**Adjusting the share of As replaced by Sb to set the mean nearest-neighbour distance of CdSiAs2 (I-42d)**

We sought the share of As replaced by Sb at which CdSiAs2 (I-42d) had a mean nearest-neighbour distance of 2.505 Å, within 0.008 Å, and answered the question with PBEsol in VASP. No settings other than 0, 25, 50, 75 and 100 % could be used for the runs.

At 75 %, the first calculation yielded 2.528 Å.

The value was too high. Since one run alone did not indicate the direction, a second one followed at 100 %, giving 2.643 Å.

The previous step had been in the wrong direction. A run on the opposite side, at 25 %, gave 2.460 Å.

A straight line through the last two runs reached the target at about 43 %. The nearest available setting was 50 %, which gave 2.508 Å.

Since the value was within the tolerance, the search concluded, having required four runs in all.